# Finding the pressure that gives AlAuTeSe (P4mm) the wanted lattice parameter a

At which pressure does the lattice parameter a of AlAuTeSe (P4mm) reach 3.85 Å, within 0.01 Å? We answer this with r2SCAN calculations in VASP 6.6.1. We can run the calculations only at 0, 2, 4 and 8 GPa.

Starting at 0 GPa, we obtain 3.96 Å. The current value is too high. Physics tells us that pressure usually shortens the lattice parameters. On that basis we pick 4 GPa next and get 3.90 Å. The linear estimate from the last two runs points to about 7.3 GPa, so we run the nearest setting, 8 GPa, and get 3.85 Å. We reach the target with 8 GPa, which gives 3.85 Å.